The question is which of 8 crystals of three elements has a band gap of 5.5 eV, within 0.3 eV. The band gap is calculated for one candidate at a time with mBJ in VASP 6.6.1. These calculations start from structures that had already been relaxed with r2SCAN. For all candidates the mean atomic mass is known in advance, as shown in the following table.

| candidate | mean atomic mass (u) |
|---|---|
| LuAlO3 (R3c) | 50 |
| Ag3AsSe3 (R3c) | 91 |
| Sn5PbTe6 (C2/m) | 131 |
| ZrHfO4 (P2_1/c) | 56 |
| HfGeO4 (Cmmm) | 53 |
| K2SnF6 (Fm-3m) | 35 |
| In2SbP (P3m1) | 96 |
| Cd2SiO4 (I4/mmm) | 45 |

The choice of candidates is guided by earlier results for crystals of three elements, in which a higher mean atomic mass has mostly gone together with a smaller band gap. The search begins with In2SbP, for which the band gap is 0.0 eV. The result is too low, so a crystal whose mean atomic mass is lower comes next. That is Cd2SiO4 (45 u), which gives 2.7 eV. That is too low, so the next candidate should have a mean atomic mass that is lower: K2SnF6, with 35 u. It gives 8.5 eV. Unfortunately this one ends without a hit. Every result so far, read together with the rule that steered the search, points to a mean atomic mass between 35 u and 45 u, and none of the candidates we haven't tried yet lies in that range. For the record, Cd2SiO4 came closest to 5.5 eV with 2.7 eV.